## Picking one of the crystals of space group Cm that contain nitrogen by its Young's modulus

Question: which of 13 crystals of space group Cm that contain nitrogen reaches a Young's modulus of 128.04 GPa, within 10.00 GPa? Candidates are taken one by one and calculated with PET-MAD-S 1.6 in UPET 0.3.1. For each candidate, the volume per atom is already available from earlier work. The table lists them.

```
candidate      volume per atom (Å³)
Zr2W3MoN6                     10.80
ZrHf5Ga2N2                    16.44
TiWCN                         10.13
NaLi2Sc3N3Cl3                 14.80
Ga3AsPN                       17.57
HfNb2MoN4                     10.67
Y3ScGaInN6                    13.03
Ba2Ti2N3F3                    14.46
GaIn5As3N3                    20.36
AlGa3Sb2N2                    18.35
Y5GaN6                        16.34
B8PN7                          6.52
ZrHf5C5N                      12.46
```

The choice is guided by a trend seen earlier for crystals of space group Cm that contain nitrogen. Those with a larger volume per atom mostly show a lower Young's modulus.

1. The search begins with TiWCN, whose Young's modulus is 330.02 GPa.
2. The result is too high. We move to a crystal with a larger volume per atom, Ba2Ti2N3F3 (14.46 Å³), which gives 128.54 GPa.

This crystal is the one that was looked for, so the search stops here.